We look for a crystal with a longitudinal speed of sound of 4.96 km/s, give or take 0.10 km/s, among 15 crystals of space group Pm that contain phosphorus. Each candidate is calculated in turn with PBEsol in VASP.

We start from results that are already available. Earlier calculations give the following values of volume per atom for the candidates.

```
candidate     volume per atom (Å³)
AlGa2BP2N2                  13.412
GaInAsP                     23.902
Ga4SbAs2P                   23.433
Al7GaP8                     20.427
Al2In2SbAsP2                25.607
Ga6Sb3AsP2                  24.589
Ga2In2SbAsP2                25.341
Ag6AsPSe8                   23.737
Ga4AsP3                     20.678
B4PN3                        7.264
Al3GaSbAs2P                 23.643
Al4AsP3                     21.046
Al2GaBP2N2                  13.211
Al4Sb2AsP                   25.324
AlGa2InAsP3                 22.076
```

In crystals of space group Pm that contain phosphorus, as earlier results show, the longitudinal speed of sound mostly decreases as the volume per atom becomes larger. This served as our guide in the search.

1. Our first candidate, Al4Sb2AsP, gives a longitudinal speed of sound of 5.41 km/s.
2. The result is above the target. We therefore pick Al2In2SbAsP2, whose volume per atom is larger at 25.607 Å³, and obtain 4.90 km/s.

This is within the tolerance of the target value, so this crystal is the one we wanted and no further candidates need to be checked.